In this exercise we ask at which pressure the lattice parameter c of AlGa3As2N2 (P3m1) reaches 12.0509 Å, within 0.0100 Å. We answer the question with PBE calculations in VASP. For this task, the runs have been set up at 0, 2.5, 5, 7.5 and 10 GPa and at no other settings.

A first run at 5 GPa gives a value of 11.9734 Å.

Since the value is too low and pressure usually shortens the lattice parameters, there is no need to test settings on the other side. The next run, at 0 GPa, produces 12.1256 Å.

If we draw a straight line through the two most recent results, it meets the target near 2.5 GPa. We therefore run at 2.5 GPa, the closest setting we can use, and get 12.0448 Å.

This lies within the tolerance of the target, so the search ends here.